### Selecting a crystal with a target volume per atom from crystals of space group R3m

To identify a crystal with a volume per atom of 23.5 Å³ (tolerance 0.8 Å³) among 13 crystals of space group R3m, PBE calculations were run in VASP for one candidate at a time.

The search was guided by the known mean atomic mass of each candidate, given in the table below.

```
candidate,mean atomic mass (u)
TaH5,31.00
CdZnS2,60.48
Mg3Cd2Te5,93.57
Ti2S,42.60
GeSe,75.80
TaCl3F,61.26
RbLaSn3,116.10
H3BrO,19.79
PtGe,133.86
Li7S,10.08
TlSi2,86.85
LiCl,21.20
Bi7Sb,198.08
```

The choice was guided by earlier results for crystals of space group R3m, in which a higher mean atomic mass mostly went with a larger volume per atom.

1. The search began with LiCl, which gave 20.7 Å³.
2. The result was too low, so a crystal with a higher mean atomic mass was chosen next: TaH5, with a mean atomic mass of 31.00 u. It gave 7.5 Å³.
3. The rule of thumb failed for TaH5, whose result lay further from the target. The mean atomic mass alone was therefore not decisive, and the search went on. Since the value fell short of the target, the next candidate had a higher mean atomic mass. This was Mg3Cd2Te5 (93.57 u), which gave 35.2 Å³.
4. The straight line through the previous two results reached the target at a mean atomic mass of about 67.14 u. Among those left, TaCl3F was nearest, at 61.26 u, and its result was 21.6 Å³.
5. The next candidate, GeSe, was chosen for its higher mean atomic mass of 75.80 u, because the previous value was too low. It gave 23.6 Å³.

This matched the target of 23.5 Å³ within the tolerance, so this crystal was the one being looked for.